This search looks for the biaxial strain in its plane at which the band gap of Sb2S3 (single layer) comes to 1.286 eV, within 0.004 eV, using revPBE+D3(BJ) in CP2K 2026.2. The search is limited to the settings 0, +0.8, +1.6 and +2.4 %.

Starting at +2.4 %, the calculation gives 1.182 eV.

Because the first run already sits at an extreme setting and its value is too low, the search can only move in one direction. The next run takes +1.6 % and yields 1.239 eV.

From a linear estimate on the last two points, the target lies at about +0.94 %. The run at the nearest setting, +0.8 %, gives 1.284 eV.

The target of 1.286 eV is met within the tolerance, so no further run is needed.